**Biaxial strain in the (110) plane as a route to a target in-plane stress in GdVO4 (I4_1/amd)**

Task: find the biaxial strain in the (110) plane that gives GdVO4 (I4_1/amd) an in-plane stress of -1.8 GPa, within 0.3 GPa. The answer comes from PET-OMat-S calculations done in UPET. A run can be set up at -2, -1, +1 and +2 %, but not at any other setting.

A first run at +2 % gives 3.1 GPa. So far the result is too high. It is known that more stretching needs more tensile stress. This points to +1 % as the next setting, which gives 1.6 GPa.

A straight line through the last two runs reaches the target at about -1.3 %. The nearest available setting is -1 %, which gives -1.8 GPa. That lies within the tolerance around the target of -1.8 GPa. The search stops here.

The runs above are gathered in one table, in the order of calculation.

\begin{tabular}{lr}
\hline
strain (\%) & in-plane stress (GPa) \\
\hline
2 & 3.1 \\
1 & 1.6 \\
-1 & -1.8 \\
\hline
\end{tabular}